You wanted to know what share of Ni replaced by Pd brings the lattice parameter c of Ni2SiGe (Pmc2_1) to 5.44 Å, give or take 0.02 Å. I ran PBEsol calculations in VASP 6.6.1 to find out. Bear in mind that the only settings available for runs are 0, 25, 50, 75 and 100 %.

The first run, at 75 %, gave 5.52 Å. Since the result is above the target and one run says nothing about the direction, I ran a second calculation at 50 %, which came to 5.45 Å. That falls within the tolerance, so no further runs were needed.